### Pressure as a control on the mean nearest-neighbour distance of Al2CuIr (P4/mmm)

We search for the pressure that brings the mean nearest-neighbour distance of Al2CuIr (P4/mmm) to 2.585 Å within 0.002 Å, using PBE in CP2K. Runs are available at 0, 2, 4 and 8 GPa and at no other setting.

Our first run uses 0 GPa and returns 2.595 Å. It is known that pressure usually brings the atoms closer together. As the present result is too high, the search continues with 2 GPa and finds 2.584 Å. With this the search reaches 2.585 Å within the tolerance and stops. An interpolation between the runs places exactly 2.585 Å at about 1.82 GPa.